Here's the question. At what biaxial strain in the (0001) plane does the minimum direct gap of AlN (wurtzite) reach 4.318 eV, within 0.030 eV? We answer it with PBEsol+D3(BJ) calculations in Quantum ESPRESSO. We can't pick any setting we like. We can run at -2.4, -1.6, -0.8 and 0 %, and only there.

Start with -0.8 %. It comes out at 4.385 eV.

That's too high. One run doesn't tell us which way to go. So we try -1.6 % next. It gives 4.540 eV.

Oops, further off than before. We go the other way, to 0 %. It gives 4.219 eV.

We cannot meet the target of 4.318 eV with any setting. The two neighbours -0.8 % and 0 % bracket it. Each one misses. The closer one is -0.8 %, at 4.385 eV. Straight-line interpolation gives about -0.48 %.